Searching crystals of space group C2/m that contain nitrogen for a target formation energy

This search goes through 8 crystals of space group C2/m that contain nitrogen looking for a formation energy of 0.164 eV/atom within 0.010 eV/atom. The formation energy of each candidate comes from a separate PBE+D3(BJ) calculation in Quantum ESPRESSO. Each candidate's mean atomic mass is available from the outset and is listed below.

| candidate | mean atomic mass (u) |
|---|---|
| ZnSe3N | 63.3 |
| HgSe3N | 90.3 |
| CdSe3N | 72.7 |
| CdTe3N | 101.8 |
| Li2N3 | 11.2 |
| B2PN | 16.7 |
| CuTe2C2N2 | 53.0 |
| ZnS3N | 35.1 |

Previous results for crystals of space group C2/m that contain nitrogen show formation energy mostly increasing with mean atomic mass, so the candidates are chosen with that in mind.

Our first calculation is for HgSe3N, with a result of 0.444 eV/atom. The result is above the target. Next is ZnSe3N, whose mean atomic mass is lower at 63.3 u, and it comes out at 0.263 eV/atom. A straight line through the last two results puts the target at a mean atomic mass of about 48.5 u. Of the candidates left, CuTe2C2N2 comes nearest with 53.0 u, and it gives 0.514 eV/atom. The result for CuTe2C2N2 moved away from the target, against the rule of thumb, so mean atomic mass is clearly not the only thing that matters. We need to come down, so we try Li2N3, whose mean atomic mass of 11.2 u is lower. The calculation gives 0.158 eV/atom. The calculation for Li2N3 gives 0.158 eV/atom, so the target is met. In all, four runs were needed.